Using Quantum ESPRESSO with PBEsol, I determine at which biaxial strain in the (001) plane the density of LaMnO3 (Pnma) is 6.840 g/cm³, to within 0.010 g/cm³. I can run the calculations only at the following settings: -1.6, -0.8, 0, +0.8 and +1.6 %.

At 0 %, the first calculation yields 6.867 g/cm³. So far the value is too high. It is known that stretching a crystal usually lowers its density. I therefore choose +1.6 % as the next setting and obtain 6.742 g/cm³. The results at 0 % and +1.6 % bracket the target. Next I take +0.8 %, between the two, with a result of 6.803 g/cm³. Result of the search: no setting qualifies. The target of 6.840 g/cm³ sits between the values from 0 % and +0.8 %, two neighbouring settings, and both miss the tolerance. The best I have is 0 %, at 6.867 g/cm³. A straight line through both results crosses 6.840 g/cm³ at about +0.34 %.